Here the task is to find which strain along [0001] under uniaxial stress gives GaInP2 (R3m) a mean nearest-neighbour distance of 2.4148 Å, within 0.0005 Å, and PBEsol calculations in ABINIT do the work. Now, runs can be done at 0, +0.5, +1 and +1.5 %, but not at any other setting.

The first run is at +1 %, and it comes out at 2.4109 Å.

What we have so far is too low. Physics helps here: stretching a crystal usually moves its atoms apart. Following that, the next setting is +1.5 %, and it gives 2.4146 Å.

So we have hit the target of 2.4148 Å within the tolerance, and it took two runs in total.